### Finding the share of Ga replaced by In that gives AlGa3As2P2 (Pm) a set lattice parameter a

Find, with PBE in Quantum ESPRESSO, the share of Ga replaced by In that gives AlGa3As2P2 (Pm) a lattice parameter a of 6.523 Å within 0.020 Å. The search is restricted to the settings 0, 33.3, 66.7 and 100 %.

At 66.7 %: 6.773 Å. Too high, but which way to go is not yet known. At 0 %: 6.524 Å. The target of 6.523 Å is met within the tolerance, and the search stops here.